The goal is to find the share of Mg replaced by Zn at which the lattice parameter a of MgO (rock salt) comes to 4.2577 Å, give or take 0.0040 Å. The tool for this is PET-OMat-S, run in UPET 0.3.1. Runs were possible at a fixed set of values, namely 0, 25, 50, 75 and 100 %.

At 75 %, the first calculation yields 4.3211 Å. The result lies above the target. A second run, at 25 %, is needed to find the direction. It yields 4.2785 Å. A straight line through the last two runs reaches the target at about 1 %. The nearest available setting is 0 %, which gives 4.2566 Å. This result is close enough to the target of 4.2577 Å. The search is over after three runs.